The question is at which biaxial strain in the (001) plane the maximum zone-centre phonon frequency without LO shift of AgGaS2 (I-42d) reaches 364.4 cm⁻¹, within 1.0 cm⁻¹. I answer it with r2SCAN calculations in the unnamed code. I can run the calculations only at the following settings: -4.5, -3, -1.5 and 0 %.

My first calculation is at −3 %, with a result of 366.2 cm⁻¹.
The value is too high, but I do not yet know the direction. At −4.5 %, I obtain 370.9 cm⁻¹.
The last step went the wrong way, so I go to −1.5 %, on the other side. It gives 361.2 cm⁻¹.
No available setting meets the tolerance. The target of 364.4 cm⁻¹ lies between the results for −3 % and −1.5 %, which are neighbouring settings, but neither result is close enough. The closer of the two is −3 %, at 366.2 cm⁻¹. A straight line between the two results reaches 364.4 cm⁻¹ at about −2.5 %.